This search determines the biaxial strain in the (001) plane that brings the density of AlGa4P5 (Cm) to 3.632 g/cm³ (tolerance 0.005 g/cm³). Each run is a SevenNet-0 calculation in SevenNet 0.13.0. Runs are available only at -1, 0, +1 and +2 %.

The search starts at 0 %, where the value is 3.664 g/cm³.

The current value is too high, and stretching a crystal usually lowers its density. This points to +2 % as the next setting. It gives 3.594 g/cm³.

A linear estimate from the last two runs puts the target near +0.9 %. The closest setting available is +1 %, and it yields 3.630 g/cm³.

The value falls inside the tolerance, and the search ends here.

The runs described above are summarized below in chronological order.

```
strain (%)  density (g/cm³)
0                     3.664
2                     3.594
1                     3.630
```